For Ag (fcc), the share of Ag replaced by Co is sought at which the mean nearest-neighbour distance equals 2.881 Å, with a tolerance of 0.020 Å. The values are obtained from calculations with EAM in LAMMPS 22 Jul 2025. Only the settings 0, 25, 50, 75 and 100 % are accessible to calculation.

The first run, at 100 %, gives 2.509 Å. Because the initial run employed an extreme setting and its result fell short of the target, the search can continue in one direction only. The setting 50 % is taken next and yields 2.720 Å. The last step went in the right direction but not far enough. The next run is therefore made at 25 %, further along, and gives 2.806 Å. The last two runs, joined by a straight line, indicate the target at roughly 3 %. The closest setting that can be used is 0 %, where the result is 2.892 Å. The value falls within the accepted tolerance, which brings the search to an end after four runs.